Calculations with rigid-ion Morse in LAMMPS 22 Jul 2025 were used to find the pressure at which the lattice parameter c of Mg2Zn5O7 (R3m) came to 53.619 Å, to within 0.080 Å. Runs were available for 0, 4, 8, 12 and 16 GPa, and only for these.

A first run was made at 0 GPa. It gave 55.194 Å. The result up to this point was too high, and pressure usually shortens the lattice parameters. The search accordingly moved to 4 GPa, where the value was 54.712 Å. A straight line through the last two runs reached the target at about 13.1 GPa. The nearest available setting was 12 GPa, which gave 53.920 Å. From the last two runs, a linear estimate placed the target near 15.0 GPa. Since 16 GPa was the closest available setting, it was used, giving 53.584 Å. This was within the tolerance, and the search ended after four runs.